Goal: a density of 4.014 g/cm³ for Si5Sn3 (R3m), within 0.006 g/cm³, by tuning the biaxial strain in the (0001) plane. Calculations: MACE-MPA-0 in MACE. The settings open to me are 0, +0.8, +1.6 and +2.4 %, and nothing else.

Run 1 at +0.8 %: 3.973 g/cm³. The current value is too low, and stretching a crystal usually lowers its density. That points me to 0 %, which came out at 4.013 g/cm³. That matches 4.014 g/cm³ within tolerance. Done.